There are 13 films with (11-20) faces that contain sulfur to choose from. We look for one with an electron affinity of 4.925 eV, within 0.100 eV, calculating one candidate at a time with HSEsol in VASP. Before these calculations, the structures were relaxed with PBEsol. Previous calculations supply the band gap for all candidates. They are listed below.

| candidate | crystal structure | film | band gap (eV) |
|---|---|---|---|
| CrCuS2(11-20) | R3m | 6.9 Å | 0.8 |
| Ba2SO(11-20) | R-3m | 6.2 Å | 2.5 |
| Ca2SF2(11-20) | – | 10 Å, Ca at the surface | 4.0 |
| Pb2TeS(11-20) | R-3m | 4.4 Å | 2.1 |
| Y6Sc3Al3S4O14(11-20) | – | 8 Å, S at the surface | 4.4 |
| Zn2Hg2TeS3(11-20) | – | 8 Å, Te at the surface | 2.3 |
| Cd2HgSeS2(11-20) | P3m1 | 8.4 Å | 2.1 |
| ZnHgS2(11-20) | – | 8 Å, S at the surface | 2.3 |
| Al2CS(11-20) | R3m | 3.4 Å | 2.6 |
| ScInSeS(11-20) | – | 7 Å, Se at the surface | 1.7 |
| LuCuS2(11-20) | P3m1 | 7.6 Å | 2.7 |
| Zn2SeS(11-20) | R3m | 7.8 Å | 3.3 |
| ScCuS2(11-20) | P3m1 | 9.3 Å | 2.0 |

Among films with (11-20) faces that contain sulfur, a larger band gap has in earlier results mostly gone together with a smaller electron affinity. The search draws on this tendency. We begin with Zn2SeS(11-20), which gives 3.306 eV. This is too low, so a crystal with a smaller band gap comes next. It is ScInSeS(11-20), with a band gap of 1.7 eV, and it gives 3.407 eV. The next candidate, CrCuS2(11-20), has a smaller band gap of 0.8 eV, since the last result was too low. It gives 4.954 eV. This lies within the tolerance. This crystal is the one that was sought.